### Determination of the pressure at which Li2TiGeO5 (P4/nmm) attains a target band gap

The question addressed was at which pressure the band gap of Li2TiGeO5 (P4/nmm) attains 3.69 eV, within 0.01 eV. It was answered by LDA calculations performed with GPAW. Prior to these calculations, the structures were relaxed with PBEsol. Only the settings 0, 5, 10 and 15 GPa can be used for the runs.

The search was started at 5 GPa. The result was 3.59 eV. With the value below the target and only one run available, a second point was required. At 15 GPa, 3.68 eV was obtained. The target of 3.69 eV is thus met within the tolerance, and the search is ended after two runs.